We look for a crystal among 12 crystals that contain zinc with a minimum direct gap of 1.38 eV, to within 0.10 eV. Each candidate is calculated separately, using GLLB-SC in GPAW. Before these calculations, the structures had been relaxed with PBEsol. We already have the mean atomic mass for all candidates, as listed here.

| candidate | structure | mean atomic mass (u) |
|---|---|---|
| SrZn2As2 | P-3m1 | 74 |
| Zn2Cd2Te2SeS | P3m1 | 90 |
| MgZn2SeS2 | Imm2 | 50 |
| ZnGa2O4 | spinel | 38 |
| ZnSe | P6_3mc | 72 |
| Mg2ZnS3 | P-3m1 | 35 |
| Mg3Zn3Se2S4 | Cm | 46 |
| ZnPbS2 | Pmmn | 84 |
| MgZn2Te3 | P3m1 | 90 |
| Zn2Pb2SeS3 | P3m1 | 90 |
| SrZnCdAs2 | P3m1 | 83 |
| ZnCd2Te3 | P3m1 | 112 |

For crystals that contain zinc, earlier results suggest that the minimum direct gap is mostly smaller when the mean atomic mass is higher. The choice of candidates follows this trend.

The first candidate is ZnSe, and its minimum direct gap comes out as 2.39 eV. The result is above the target. We move to a crystal with a higher mean atomic mass, Zn2Cd2Te2SeS at 90 u, and obtain 1.45 eV. That settles it after two runs: this crystal is the one we were looking for.